The task is to find, among 8 crystals of space group Cm that contain sulfur, one with a band gap within 0.01 eV of 1.21 eV. Each candidate requires a separate PBE+D3(BJ) calculation in GPAW. Structures: relaxed with PBEsol prior to these calculations. Known mean atomic mass of the candidates:

| candidate | mean atomic mass (u) |
|---|---|
| MgZnCd2S4 | 55.3 |
| MgCd2HgS4 | 72.2 |
| Zn10TeSe8S | 72.3 |
| Zn6TeSe3S2 | 68.4 |
| Hg2SeS | 128.1 |
| Zn3Cd3SeS5 | 64.4 |
| AlGaIn2S6 | 51.9 |
| AlGaS3 | 38.6 |

Rule from earlier results, limited to crystals of space group Cm that contain sulfur: a higher mean atomic mass mostly goes with a smaller band gap. This rule guides the choice.

Calculation begins with Hg2SeS, which gives 0.00 eV. The value is below the target, which calls for a lower mean atomic mass. Zn3Cd3SeS5, at 64.4 u, gives 1.34 eV. A linear estimate gives about 70.6 u for the mean atomic mass required. Among the candidates not yet calculated, MgCd2HgS4 is closest at 72.2 u. Its result is 1.20 eV. MgCd2HgS4 meets the target with 1.20 eV.